# Target lattice parameter a of CuBr (zinc blende) by varying the share of Br replaced by I

Question: which share of Br replaced by I gives CuBr (zinc blende) a lattice parameter a of 5.944 Å, to within 0.020 Å? Runs with UPET at the PET-OMAD-S level settle it. The possible settings are 0, 25, 50, 75 and 100 %, and no others.

A first calculation at 50 % yields 5.775 Å.

This falls short of the target, but a single run cannot show the direction. At 25 %, the second run yields 5.682 Å.

From a straight line through the last two runs, the estimate is 95 %. The run at 100 %, nearest to it, gives 5.956 Å.

That is within tolerance, so no further run is needed. The search took three runs.